### Dependence of the formation energy of LiGaS2 (I-42d) on share of S replaced by Se

A series of SevenNet-0 calculations with SevenNet 0.13.0 was used to identify the share of S replaced by Se at which the formation energy of LiGaS2 (I-42d) comes to -0.915 eV/atom, within 0.006 eV/atom. Calculations are available only at the following settings: 0, 25, 50, 75 and 100 %.

The first run, at 75 %, gives -0.941 eV/atom.

This is too low, and since the direction of change is not yet known, a second run was made at 50 %. It gives -0.967 eV/atom.

From a linear estimate based on the last two runs, the target should be reached near 100 %. The run at 100 %, the nearest available setting, gives -0.916 eV/atom.

The tolerance is thus satisfied, and the search terminates after three runs.